### Adjusting biaxial strain in the (001) plane in Ga4As3P (I-42m) until the mean nearest-neighbour distance matches the target

Question for this entry: at which biaxial strain in the (001) plane does the mean nearest-neighbour distance of Ga4As3P (I-42m) come to 2.406 Å (within 0.002 Å)? I answer it with PBE runs in CP2K 2026.2. Runs are possible at -4.5, -3, -1.5 and 0 % and at no other setting.

Run 1 at 0 %: 2.437 Å.

Result is too high. From physics, stretching a crystal usually moves its atoms apart. Next I ran -3 %, and it gave 2.406 Å. This is within tolerance, so the search ends after two runs.